### Setting the density of CoCu2AuSn4 (P2/m) by adjusting the biaxial strain in the (001) plane

The aim is to find the biaxial strain in the (001) plane giving CoCu2AuSn4 (P2/m) a density of 9.73 g/cm³, accurate to 0.01 g/cm³. Each run is a PBEsol calculation in VASP 6.6.1. We can run calculations at -3, -2, -1 and 0 % and at no other settings.

The search begins with a run at 0 %, giving 9.49 g/cm³.

As stretching a crystal usually lowers its density, and the result so far is too low, -1 % is tried next. It yields 9.57 g/cm³.

A straight line through the last two runs reaches the target at about -3.0 %. The nearest available setting is -3 %, which gives 9.73 g/cm³.

The result lies within the tolerance, which ends the search after three runs.